Our question is simple to state: what pressure brings the band gap of K4ZnAs2 (R-3m) to 0.83 eV, to within 0.01 eV? Calculations with PBEsol in GPAW will tell us. Runs are available at 0, 0.5, 1 and 1.5 GPa and at no other settings.

To begin, we try 0 GPa. The result is 0.78 eV. The value from the first run, made at the end of the range, is too low. The remaining settings all lie on one side, so 0.5 GPa comes next. It yields 0.83 eV. This is within the tolerance of the target, so the search ends here after two runs.